Share of Se replaced by Te needed for a given band gap in CaSe (rock salt)

At what share of Se replaced by Te is the band gap of CaSe (rock salt) equal to 2.3 eV, within 0.1 eV? HSE06@PBE calculations in GPAW 26.7.0 give the answer. The structures used here are PBEsol relaxations. Calculations can be done at 0, 25, 50, 75 and 100 % and at no other setting.

The first run, at 25 %, gives 2.8 eV. That is too high, and one run does not show which way to go. A second run at 50 % gives 2.6 eV. Right direction, too short a step. The next run goes on to 100 % and gives 2.3 eV. This meets the target of 2.3 eV within the tolerance, and the search ends after three runs.

The table gives every run from this text in the order it was made.

| share replaced (%) | band gap (eV) |
|---|---|
| 25 | 2.8 |
| 50 | 2.6 |
| 100 | 2.3 |